For Ge3Sn (P-6m2), the biaxial strain in the (0001) plane is varied until the volume per atom lies within 0.08 Å³ of 24.91 Å³. The volume per atom at each setting is calculated with r2SCAN in GPAW. Runs are available only at -2, -1, 0, +1 and +2 %.

The first run, at 0 %, gives 25.77 Å³. The last result is too high. Given that stretching a crystal usually gives it more volume, the search continues with -1 %. The result there is 25.35 Å³.

A straight line through the last two runs reaches the target at about -2.0 %. The nearest available setting, -2 %, gives 24.94 Å³. This is within the tolerance, and the search ends.